This search covered 14 crystals of space group P4/mmm and sought a linear thermal expansion coefficient at 300 K of 26.6 ×10⁻⁶/K, within 1.0 ×10⁻⁶/K. Each candidate was calculated individually with PBEsol using Quantum ESPRESSO.

For each candidate, the shear modulus had been obtained in earlier calculations. These values are shown below.

```
candidate  shear modulus (GPa)
CsRbBr2                    6.2
K4SeS                      9.4
LaY                       20.7
VPd                      108.3
Y2SbP                     47.2
SrAgO2                    52.8
TiNbC2                   210.9
Li4SeS                    30.0
Na4SeS                    16.6
RbKCl2                     9.1
K2HF                      14.9
ZrHf3N4                  169.5
NiCu2Hg                   59.2
Sc2CuRu                   56.9
```

Among crystals of space group P4/mmm, a higher shear modulus had mostly gone with a smaller linear thermal expansion coefficient at 300 K in earlier results, and this was used to select the next candidate.

For CsRbBr2, calculated first, the linear thermal expansion coefficient at 300 K came out as 40.7 ×10⁻⁶/K.

The result exceeded the target, so a candidate with a higher shear modulus was calculated next. For NiCu2Hg, with 59.2 GPa, the result was 15.0 ×10⁻⁶/K.

A straight line through the last two results placed the target at a shear modulus of about 35.3 GPa. Of the remaining candidates, Li4SeS came closest, with 30.0 GPa, and gave 23.0 ×10⁻⁶/K.

Drawing a straight line through the last two results gave an estimated shear modulus of about 16.9 GPa. The closest remaining candidate was Na4SeS, with 16.6 GPa, which gave 26.6 ×10⁻⁶/K.

This value fell within the tolerance, so the crystal was accepted and the search was concluded.